We search for the biaxial strain in its plane that brings the ionisation energy of WMoTe4 (single layer) to 4.955 eV, allowing 0.008 eV, using revTPSS in VASP 6.6.1. Structures used here come from earlier relaxations with PBEsol. Runs are possible only at -1.2, 0, +1.2 and +2.4 %, so the answer is limited to these settings.

A first run at 0 % yields 4.852 eV. The first value is too low, and one point gives no direction. The run at −1.2 % returns 4.805 eV.

A straight line through the last two runs reaches the target at about +2.6 %. The nearest available setting is +2.4 %, which gives 4.958 eV. With this, the target is met and the search is complete.

Table of runs to date, in the order performed:

```
strain (%)  ionisation energy (eV)
0                            4.852
−1.2                         4.805
2.4                          4.958
```